This entry records a search for the strain along [0001] under uniaxial stress at which BaAgAs (P6_3/mmc) attains a density of 6.165 g/cm³ to within 0.006 g/cm³, using PBE in GPAW. Calculations for this entry are available only at -1.5, -0.75, 0, +0.75 and +1.5 %.

The first run, at 0 %, gives 6.216 g/cm³. Given that stretching a crystal usually lowers its density, a result that is too high calls for a move toward +1.5 %. The run there gives 6.154 g/cm³. With the target bracketed by the runs at 0 % and +1.5 %, a setting in between, +0.75 %, is chosen, and it yields 6.185 g/cm³. Although +0.75 % and +1.5 % are adjacent settings whose results enclose the target of 6.165 g/cm³, neither falls within the tolerance, so the search finds no match. Of the two, +1.5 % comes closest at 6.154 g/cm³. A linear interpolation between them suggests the target would be reached near +1.23 %.